Locating a target longitudinal speed of sound among crystals of space group C222

The aim was to find which of 10 crystals of space group C222 has a longitudinal speed of sound of 7.01 km/s to within 0.10 km/s. Candidates were calculated one after another with VASP at the PBEsol level.

Values of the volume per atom are available from earlier calculations for all candidates and are collected in the following table.

| candidate | volume per atom (Å³) |
|---|---|
| Al2SbAs | 25.9 |
| Ti2NbGe6 | 15.6 |
| ZrTi3O8 | 12.1 |
| ZrHf2O6 | 24.6 |
| Al6SbAs4P | 23.4 |
| NbV2Si6 | 13.2 |
| Zr3TiO8 | 13.5 |
| Ta2MoSi6 | 14.0 |
| WMo2Si6 | 13.3 |
| Ti2VGe6 | 15.0 |

Among crystals of space group C222, a larger volume per atom has been found in earlier results to go mostly with a lower longitudinal speed of sound, and the selection was guided accordingly. A value of 6.21 km/s was obtained for the first candidate, Ti2VGe6. The value being below the target, the next candidate was ZrTi3O8, which has a smaller volume per atom (12.1 Å³). It gave 7.83 km/s. A straight line through the last two results put the target at a volume per atom of about 13.6 Å³. Of the candidates left, Zr3TiO8 came nearest, at 13.5 Å³, and gave 7.22 km/s. According to a linear estimate, the target corresponded to a volume per atom of about 14.0 Å³. The next candidate was Ta2MoSi6 (14.0 Å³), which gave 7.03 km/s. This crystal is therefore the one that was sought, and the search was ended.